Among 13 crystals that contain titanium, which has a bulk modulus of 265.7 GPa, within 5.0 GPa? We calculate the bulk modulus for one candidate after another with PET-OMAD-S in UPET 0.3.1.

For each candidate, the formation energy from earlier calculations is:

| candidate | formation energy (eV/atom) |
|---|---|
| Ti2MoCN2 (I4/mmm) | -1.23 |
| ZrTiNbN3 (Imm2) | -1.69 |
| TiMo3 (R-3m) | -0.12 |
| Ti3VC2N2 (R-3m) | -1.38 |
| Ti4W5 (P-3m1) | 0.01 |
| TiMoSiGe (P-6m2) | -0.37 |
| Hf2TiC3 (I4/mmm) | -0.94 |
| Ti3WSi5Ge3 (P2) | -0.51 |
| ZrTiGe2 (P-6m2) | -0.68 |
| Ti2VCN2 (Imm2) | -1.44 |
| TiNbAlC (P-6m2) | -0.69 |
| Ti2NbVSi8 (C222) | -0.64 |
| TiVC2 (P-6m2) | -0.49 |

Among crystals that contain titanium, a higher formation energy mostly goes with a lower bulk modulus, according to earlier results. The search uses this rule.

Start with Ti2VCN2. The result is 271.7 GPa. This result is too high. A crystal with a higher formation energy is tried next. That is Ti3VC2N2, with a formation energy of -1.38 eV/atom. It gives 273.7 GPa. Ti3VC2N2 does not follow the expected trend, and its result lies further from the target. Factors other than the formation energy play a part. We continue. To lower the result, we pick Ti2MoCN2, whose formation energy is higher at -1.23 eV/atom. The calculation gives 262.3 GPa. Since this agrees with the target 265.7 GPa, the crystal sought has been found.